**Screening of crystals that contain phosphorus for a wanted band gap**

To identify which of 8 crystals that contain phosphorus reaches a band gap of 0.18 eV, within 0.04 eV, the candidates are calculated in turn with PBE+D3(BJ) in CP2K. Relaxation of the structures had been carried out beforehand with PBE. Known values of the mean atomic mass are given for all candidates in the following table.

```json
[
  {"candidate": "AlGaSbP (Cm)", "mean atomic mass (u)": 62},
  {"candidate": "Li3P (P6_3/mmc)", "mean atomic mass (u)": 13},
  {"candidate": "Al3Ga3Sb3As2P (P31m)", "mean atomic mass (u)": 70},
  {"candidate": "Al2Ga6P7N (Pm)", "mean atomic mass (u)": 44},
  {"candidate": "In4Sb2AsP (Pm)", "mean atomic mass (u)": 101},
  {"candidate": "AlGa6InP8 (Pm)", "mean atomic mass (u)": 50},
  {"candidate": "Ga4Sb2AsP (P-42m)", "mean atomic mass (u)": 79},
  {"candidate": "Li2ZnCdP2 (P-4m2)", "mean atomic mass (u)": 42}
]
```

For crystals that contain phosphorus, a higher mean atomic mass has mostly been found together with a smaller band gap. The next candidate is chosen on this basis.

The first candidate is Ga4Sb2AsP, for which a band gap of 0.00 eV is obtained.

As the value is too low, AlGaSbP is calculated next, its mean atomic mass being lower at 62 u. The result is 0.47 eV.

From a linear estimate through the last two results, the target corresponds to a mean atomic mass of about 72 u. The closest remaining candidate is Al3Ga3Sb3As2P, with 70 u, which yields 0.16 eV.

This crystal is therefore the one sought, and the search is ended.